At which share of Hg replaced by Bi does the lattice parameter a of HgO (Pnma) come to 7.34 Å? The answer is found by calculations with PET-OMat-S+D3(BJ) in UPET. A deviation of up to 0.03 Å is accepted. Only the settings 0, 6.25, 12.5 and 25 % are available for runs.

At 0 %, the first run gives 6.69 Å. An extreme setting was used first. Its result is too low. This leaves the settings on one side only. The workflow selects 12.5 % from them and obtains 7.00 Å.

The linear estimate through the two latest points is 26.2 %. Rounded to an available setting, this is 25 %. The calculation there gives 7.34 Å. The target of 7.34 Å is reached within the tolerance. The search stops after three runs.